Search over strain along [001] under uniaxial stress for a target mean nearest-neighbour distance of LaMg (CsCl type)

Search over strain along [001] under uniaxial stress for LaMg (CsCl type). Target mean nearest-neighbour distance: 3.453 Å within 0.001 Å. Each run is an r2SCAN calculation in the unnamed plane-wave code. The choice is limited to -2, -1, 0, +1 and +2 %. Runs at other settings are not possible.

First setting 0 %. The value comes out as 3.447 Å. The result is too low. From physics, stretching a crystal usually moves its atoms apart. That points to +1 % as the next setting. +1 % gives 3.450 Å. The last two points on a straight line give about +2.0 % for the target. The run goes to +2 %, the nearest option, and gives 3.453 Å. The target was 3.453 Å. This result is within the tolerance. No further runs are needed.